I wanted to find the share of Zn replaced by Mg at which ZnO (rock salt) has a band gap of 3.367 eV (tolerance 0.200 eV), so I ran GPAW 26.7.0 with HSE06@PBE at several settings. The structures themselves come from an earlier relaxation with PBE. Runs are possible only at 0, 25, 50, 75 and 100 %.

I started at 25 % and got 2.764 eV. The value was below the target. Since a single run doesn't show the direction, I made a second one at 0 %, which gave 2.422 eV. Following a straight line through the last two results, I expected the target near 69 %. So I tried 75 %, the nearest setting, and got 3.992 eV. A linear estimate from the two latest runs gives about 45 %. The nearest available setting is 50 %, and there the result was 3.259 eV. That falls within the tolerance, so I did not need further runs. It took four runs in all.

The table below collects the runs described above, in the order in which I made them.

```
share replaced (%)  band gap (eV)
25                          2.764
0                           2.422
75                          3.992
50                          3.259
```